Finding the crystal among crystals that contain tellurium with the wanted minimum direct gap

The aim here is to find, among 8 crystals that contain tellurium, one with a minimum direct gap of 0.60 eV to within 0.02 eV. Each candidate gets its own MS2 calculation in VASP 6.6.1, one after the other. All geometries come from an earlier relaxation with r2SCAN+rVV10. Here is the mean atomic mass of each candidate, which we already know:

| candidate | structure | mean atomic mass (u) |
|---|---|---|
| GeBiSbTe4 | R3m | 131 |
| WMo3Te8 | Imm2 | 124 |
| Te2C | Pa-3 | 89 |
| Pb4TeSe2S | Pm | 143 |
| Sn4TeSe2S | Pm | 99 |
| SiPbTeC | R3m | 94 |
| WMo3Te6S2 | Imm2 | 108 |
| Ge4TeSe2S | Pm | 76 |

In earlier results for crystals that contain tellurium, those with a higher mean atomic mass have tended to show a smaller minimum direct gap, and we use that to choose the next candidate.

The search opens with Sn4TeSe2S. Its minimum direct gap is 0.82 eV. The result is above the target, so the next pick has a higher mean atomic mass. That is WMo3Te6S2, with 108 u, and it gives 0.59 eV. That matches the target of 0.60 eV, so this crystal is our answer and the search is done.